### ZnO (rock salt): share of Zn replaced by Mg required for a given mean nearest-neighbour distance

For ZnO (rock salt), the share of Zn replaced by Mg giving a mean nearest-neighbour distance of 2.127 Å, to within 0.001 Å, was sought through a series of calculations with r2SCAN in the unnamed plane-wave code. The available settings were limited to 0, 25, 50 and 75 %, and no runs were made at other values.

The search began at 50 %, where the calculation gave 2.117 Å. The result fell short of the target, but one run alone did not indicate the direction. A second run at 0 % gave 2.134 Å. The straight line through the two most recent results crossed the target near 21 %. At 25 %, the nearest available setting, the result was 2.127 Å. With this value inside the tolerance, the search was complete after three runs.